The question was at which pressure the volume per atom of La2AlAs3 (P-6m2) reaches 25.05 Å³, to within 0.04 Å³. I've tried to answer it with PBEsol calculations in GPAW. Bear in mind that the only settings available for runs are 0, 0.5, 1, 1.5 and 2 GPa.

The first run, at 0 GPa, gave 25.42 Å³. So far the value had come out too high. As pressure lowers the volume per atom, the sensible next step was 1 GPa, and that run gave 25.06 Å³. That falls within the tolerance, so no further runs were needed.